## Selecting from crystals that contain mercury by effective hole mass

Target: an effective hole mass of 0.19 mₑ, within 0.04 mₑ. Candidates: 15 crystals that contain mercury. Method: PBE in VASP 6.6.1, one candidate per run.

For each candidate, the minimum direct gap is known from earlier calculations. The values are as follows.

| candidate | structure | minimum direct gap (eV) |
|---|---|---|
| ZnCd4HgS6 | Cm | 0.79 |
| CaZn2HgS4 | P3m1 | 0.99 |
| ZnHgS2 | P3m1 | 0.37 |
| MgZn3HgSe5 | R3m | 0.31 |
| Li2HgI4 | P-42m | 1.63 |
| SrHgPCl | Pmm2 | 0.81 |
| HgPb3S4 | R-3m | 0.67 |
| Li6HgO4 | P4_2/nmc | 1.87 |
| Zn5Hg3S8 | P3m1 | 0.49 |
| Zn4HgTe5 | Imm2 | 0.53 |
| K2Hg3Ge2Se8 | C2 | 1.39 |
| GaHgTeSe | C2 | 1.11 |
| Zn3Be2Hg3S8 | P3m1 | 0.34 |
| Cd3HgSe2S2 | Pm | 0.25 |
| CaMg2HgS4 | R3m | 1.62 |

For crystals that contain mercury, minimum direct gap and effective hole mass mostly rise together in earlier results. A larger minimum direct gap therefore suggests a larger effective hole mass.

1. The search begins with GaHgTeSe, which gives 0.60 mₑ.
2. Since the value is too high, we try HgPb3S4. Its minimum direct gap of 0.67 eV is smaller. The result is 0.61 mₑ.
3. The result for HgPb3S4 moved away from the target, against the rule of thumb. So minimum direct gap is not all that counts. The search goes on. Since the value is too high, we try Cd3HgSe2S2. Its minimum direct gap of 0.25 eV is smaller. The result is 0.13 mₑ.
4. A straight line gives about 0.30 eV for the minimum direct gap. Among the remaining crystals, MgZn3HgSe5 (0.31 eV) is nearest. The result is 0.19 mₑ.

The tolerance is met. The search is complete after four runs.